We search for the biaxial strain in the (001) plane that brings the density of La3InN (Pm-3m) to 6.682 g/cm³, within 0.020 g/cm³, using AM05 calculations in SIESTA. Results can be obtained for 0, +1.5, +3 and +4.5 %, but not for intermediate or other settings.

A first run at +3 % gives 6.537 g/cm³.

The current value is too low, and stretching a crystal usually lowers its density. The search therefore moves to +1.5 %, which yields 6.684 g/cm³.

The result meets the target of 6.682 g/cm³ within tolerance, so the search stops here, after two runs.

Exactly 6.682 g/cm³ corresponds, by interpolation, to about +1.52 %.